At what strain along [001] under uniaxial stress does the volume per atom of Si3GeO8 (C2/m) reach 8.39 Å³, within 0.01 Å³? This is determined by calculations with PBEsol in GPAW 26.7.0. The available settings are limited to -1, 0, +1 and +2 %, and no runs can be made at other values.

The initial run at 0 % gives a value of 8.32 Å³. It is known that stretching a crystal usually gives it more volume. With the current value too low, this points to +1 % as the next setting, which gives 8.35 Å³. A straight line through the last two runs reaches the target at about +2.3 %. The nearest setting available is +2 %, which gives 8.39 Å³. This value meets the tolerance, and no further runs are needed.

A summary of the runs, in the sequence in which they were made, is given below.

| strain (%) | volume per atom (Å³) |
|---|---|
| 0 | 8.32 |
| 1 | 8.35 |
| 2 | 8.39 |